The question here is which of 14 crystals that contain arsenic has a minimum direct gap of 4.0 eV, within 0.1 eV. The minimum direct gap is calculated with revTPSS in VASP, one candidate at a time. I should mention that the geometries were relaxed with PBE before these calculations were done. For every candidate the mean atomic mass is already available, as shown in the following table.

```
candidate,structure,mean atomic mass (u)
Al3As2P,P3m1,43.63
Al2SbAs,P-4m2,62.66
AlAsO4,P3_121,27.65
AlGaSbAs,Pm,73.35
Al3As2N,I-4m2,40.80
CsY2AsC,P4mm,79.53
AlGaSbAs,R3m,73.35
AlGa2Sb2As,Imm2,80.81
AlAs,zinc blende,50.95
CsBa2AsCl2,P-6m2,92.23
Al5AsP4,I-4,33.37
Al7Sb3As4,R3m,60.99
Li2BiAsF12,P-1,32.86
Cs4Sb3As3,Cm,112.17
```

What helps here is that, for crystals that contain arsenic, earlier results show a higher mean atomic mass mostly going with a smaller minimum direct gap. I picked candidates on that basis.

Starting with AlGa2Sb2As, the result was 0.2 eV. The value is too low, so the next choice was AlAsO4, whose mean atomic mass is lower at 27.65 u. It came out at 4.0 eV. That matches the target of 4.0 eV within the tolerance, so this is the crystal I was looking for. It took two runs to find it.